## Al4SbAs3 (Cm): locating the biaxial strain in the (010) plane that yields a chosen volume per atom

The question is at which biaxial strain in the (010) plane the volume per atom of Al4SbAs3 (Cm) reaches 25.301 Å³, within 0.030 Å³. Calculations with PBE in VASP are used to answer it. Only the settings -0.5, 0, +0.5 and +1 % were available for the calculations.

A first calculation was made at 0 %. It gave 25.115 Å³. Since the value so far is too low and stretching a crystal usually gives it more volume, the search continued with +0.5 %. This run gave 25.294 Å³. The result agrees with the target of 25.301 Å³ within the tolerance, so no further runs are needed. The search took two runs.